### Determination of the biaxial strain in the (001) plane at which Cr3GaN (Pm-3m) attains a target volume per atom

For Cr3GaN (Pm-3m), the biaxial strain in the (001) plane giving a volume per atom of 10.37 Å³, with a tolerance of 0.03 Å³, was searched for. The calculations were carried out at the PBEsol level using Quantum ESPRESSO. Calculations can be performed only at the following settings: -3.6, -2.4, -1.2 and 0 %.

The first run, at 0 %, gave 10.77 Å³. A value that is too high has been obtained up to this point. Since stretching a crystal usually gives it more volume, the setting −2.4 % is selected next, and the result is 10.39 Å³. This lies within the tolerance, and the search is ended.